The question here is what share of Hf replaced by Zr brings the bulk modulus of HfWN2 (P-6) to 273.4 GPa, to within 0.5 GPa. Calculations with PET-OMat-S in UPET 0.3.1 answer it. Calculations were possible at 0, 33.3, 66.7 and 100 %, and at no other settings.

Run 1 at 33.3 % comes out at 277.6 GPa. Above target. To see which way to go, the next run is at 66.7 %, with 276.6 GPa. The last step went the right way but not far enough, so next is 100 %, further on. It gives 273.2 GPa. Close enough to the target of 273.4 GPa. Done after three runs. An interpolation between runs puts exactly 273.4 GPa at about 98.0 %.